# Finding the share of Ta replaced by Nb that gives TaNO (P2_1/c) the wanted lattice parameter c

The question for this entry: at which share of Ta replaced by Nb does the lattice parameter c of TaNO (P2_1/c) reach 5.1679 Å, within 0.0005 Å? We answer it with PBEsol calculations in VASP. The setup allows runs at 0, 25, 75 and 100 % and at nothing in between.

Our first setting is 75 %. It gives 5.1703 Å.

We are above the target and do not yet know which way to move. So the next run is at 0 %, which gives 5.1779 Å.

From the last two runs, a straight line predicts the target at roughly 99 %. The nearest setting on offer is 100 %. It yields 5.1678 Å.

That is close enough to 5.1679 Å to count, so the search ends after three runs.

All runs from the steps above are gathered here in order of execution.

```
share replaced (%),c (Å)
75,5.1703
0,5.1779
100,5.1678
```